**Screening crystals that contain bismuth for minimum direct gap**

Which of 14 crystals that contain bismuth has a minimum direct gap of 2.212 eV, within 0.060 eV? Candidates are calculated one after another with PBE in SIESTA.

Known values of the formation energy from earlier calculations are collected for all candidates here.

| candidate | structure | formation energy (eV/atom) |
|---|---|---|
| Li2ScBiS4 | C2/m | -1.33 |
| Y2TaBiO7 | Imma | -2.86 |
| LiBiO3 | R-3c | -1.08 |
| SrSnBi2O6 | R32 | -1.45 |
| Li3Bi | P6_3/mmc | -0.47 |
| V2MnCoBi2 | R3m | 0.33 |
| NaLiBi2F12 | R-3m | -2.17 |
| ScBiN2 | C2/m | -0.63 |
| Y2AlBiO6 | Fm-3m | -2.26 |
| AlBiO4 | P3_221 | -1.33 |
| KTaBi2O6 | P4mm | -1.83 |
| Mg4Bi2O9 | P-3c1 | -1.78 |
| BiSbTe3 | Cc | -0.07 |
| TlBiTe2 | R-3m | -0.33 |

For crystals that contain bismuth, earlier results show that the minimum direct gap is mostly smaller where the formation energy is higher. This rule guides which candidate comes next. The search opens with AlBiO4, whose minimum direct gap comes out as 1.280 eV. Since the result falls short of the target, Y2TaBiO7 follows, its formation energy being lower at -2.86 eV/atom. The result is 2.225 eV. The search ends here, since this crystal meets the target of 2.212 eV.